## Mean nearest-neighbour distance of SrCl2 (fluorite) as a function of pressure

The question is at which pressure the mean nearest-neighbour distance of SrCl2 (fluorite) comes to 2.9691 Å to within 0.0050 Å. It is answered by calculations with PBE in GPAW 26.7.0. No setting other than 0, 1.5, 3 and 4.5 GPa can be used in the runs.

First setting: 4.5 GPa. Result: 2.9416 Å. The current result is too low. It is known that pressure usually brings the atoms closer together, so the search moves to 3 GPa, where the value is 2.9708 Å. The result agrees with the target of 2.9691 Å to within the tolerance, so the search is complete after two runs. An interpolation between runs places the exact value of 2.9691 Å at about 3.09 GPa.